One candidate at a time, r2SCAN calculations in the unnamed plane-wave code are used to find which of 10 films that contain gallium reaches an ionisation energy of 5.385 eV, to within 0.040 eV. Values of mean nearest-neighbour distance for the candidates are known from earlier calculations and are given in the following table.

```
candidate	crystal structure	film	mean nearest-neighbour distance (Å)
Ga5AsP3N(100)	Imm2	7.5 Å	2.2196
Al2GaIn2As5(11-20)	R3m	8.3 Å	2.4892
Zn2GaNO2(100)	Cmc2_1	4.8 Å	1.8973
GaAlP2(010)	Pmc2_1	13.3 Å	2.3309
Ga10Hg5Se6S4(010)	–	9 Å, S at the surface	2.5133
GdGaO3(11-20)	–	7 Å, Ga at the surface	1.9168
MgGaInO4(11-20)	R3m	6.7 Å	1.9436
GaAgBrN(11-20)	R3m	6.6 Å	2.1200
Ga2SbAs(11-20)	R3m	10.4 Å	2.4924
AlGa3PN3(010)	Cm	8.3 Å	1.9418
```

Among films that contain gallium, earlier results indicate that a larger mean nearest-neighbour distance mostly goes with a lower ionisation energy. The choice of candidates was guided by this.

1. First run, GdGaO3(11-20): ionisation energy 6.725 eV.
2. This is too high, so a crystal with a larger mean nearest-neighbour distance is taken next: Ga10Hg5Se6S4(010), with 2.5133 Å. It gives 5.225 eV.
3. The target corresponds, by a straight line through the two latest results, to a mean nearest-neighbour distance of about 2.4497 Å. Al2GaIn2As5(11-20) is closest at 2.4892 Å. It gives 5.375 eV.

The crystal sought is therefore this one. No further candidates were examined.